## Finding a crystal with a chosen gap between filled and empty levels among point defects in crystals that contain vanadium

Here 13 point defects in crystals that contain vanadium are checked one at a time for a gap between filled and empty levels of 0.98 eV, to within 0.05 eV, using r2SCAN in the unnamed code. From earlier calculations, we already know the change in volume per atom of every candidate. The table lists them.

| candidate | crystal structure | defect | change in volume (%) |
|---|---|---|---|
| CaVO2 | C2/m | Ti-doped, cell of 32 atoms | 0.25 |
| VAg3Te4 | P-43m | Pt-doped, cell of 32 atoms | -1.62 |
| CaV2O6 | C2/m | Se-doped, cell of 54 atoms | 3.62 |
| Ta3VO10 | Amm2 | Hf-doped, cell of 42 atoms | 2.32 |
| MgV2O6 | Amm2 | N-doped, cell of 36 atoms | 0.35 |
| TaNb2VO10 | Amm2 | 12.5% Ti | 0.00 |
| BiVO4 | I4_1/a | 6.25% Cl | 7.95 |
| MgVO3 | Cmcm | S-doped, cell of 40 atoms | 2.02 |
| NbVO5 | Cm | Sn-doped, cell of 28 atoms | -0.51 |
| VAg3O4 | C2/c | N-doped, cell of 32 atoms | -0.80 |
| V3Bi3N8 | Pm | Sn-doped, cell of 28 atoms | 0.70 |
| LuVO4 | I4_1/a | Ti-doped, cell of 24 atoms | 0.83 |
| Na3VO4 | I-42m | Sn-doped, cell of 32 atoms | 3.04 |

We can use a trend seen before in point defects in crystals that contain vanadium: a larger change in volume per atom mostly comes with a larger gap between filled and empty levels. It points to the next candidate.

For Pt-doped VAg3Te4, the first candidate, the calculation gives 0.00 eV.

The result is too low. We move to Hf-doped Ta3VO10, whose change in volume per atom is larger at 2.32 %, and get 0.53 eV.

The last result sits below the target. Next comes Sn-doped Na3VO4, with its larger change in volume per atom of 3.04 %, and it gives 0.00 eV.

With Sn-doped Na3VO4 the result moved further from the target, so the change in volume per atom is only a rough guide. We continue. Since the result is too low, we turn to BiVO4 with 6.25% Cl, which has a larger change in volume per atom (7.95 %). It gives 0.97 eV.

This is the crystal we were looking for, so the search stops here.